## Adjusting strain along [001] under uniaxial stress to reach a target density in TaWSi4 (Cmmm)

This search looks for the strain along [001] under uniaxial stress that brings the density of TaWSi4 (Cmmm) to 9.54 g/cm³ within 0.01 g/cm³. All runs use r2SCAN in the unnamed plane-wave code. For now, the runs are limited to the settings -2.25, -1.5, -0.75 and 0 %.

The first run, at 0 %, gives 9.48 g/cm³.

So far the result is too low. It is known that stretching a crystal usually lowers its density. Following this, the search moves to -1.5 % and obtains 9.59 g/cm³.

Using a straight line through the two latest results gives about -0.82 %, and the run at -0.75 %, the nearest setting, gives 9.54 g/cm³.

Here the result falls within the tolerance around the target 9.54 g/cm³, and the search ends.